Which of 9 crystals of space group Pm has a density of 4.12 g/cm³, within 0.10 g/cm³? To answer this, the candidates are calculated one at a time with GFN1-xTB in tblite 0.8.0.

For each candidate, the known mean atomic mass is listed below.

```
candidate,mean atomic mass (u)
W3MoSe6S2,98.8
Al2Ga2As2PN,48.5
AlGa2InAsP3,56.1
In3AsP2,80.2
Ge3SnC4,48.1
Al4AsP2N,32.4
Si6GeC5,25.1
AlGa3SbAs3,72.8
Si4Ge3C,42.8
```

Earlier results for crystals of space group Pm show that those with a higher mean atomic mass mostly have a higher density. This guides the choice.

The first candidate is AlGa3SbAs3. Its density comes out as 4.93 g/cm³.

The value is too high. So the search moves to a lower mean atomic mass. The next candidate is Al2Ga2As2PN (48.5 u), which gives 4.06 g/cm³.

This crystal fits. Two runs were made in all.